**In3Cu4Sn (Pmm2): setting the lattice parameter b by share of Cu replaced by Ag**

For In3Cu4Sn (Pmm2), we search for the share of Cu replaced by Ag that gives a lattice parameter b of 4.4941 Å, with a tolerance of 0.0200 Å. The calculations use PBE in VASP 6.6.1. The available settings are 0, 25, 50, 75 and 100 %. Nothing in between can be computed.

The first setting is 0 %, which gives 4.1506 Å. The first run, at the outermost setting, gave a value that is too low. With that, the search can only move in one direction. Next comes 50 %, with a result of 4.3184 Å. Still short of the target, though moving the right way. At 75 %, further along, the result is 4.4802 Å. That falls within the tolerance, so the search is finished.

For reference, here are all of the runs in the order they were carried out.

\begin{tabular}{lr}
\hline
share replaced (\%) & b (Å) \\
\hline
0 & 4.1506 \\
50 & 4.3184 \\
75 & 4.4802 \\
\hline
\end{tabular}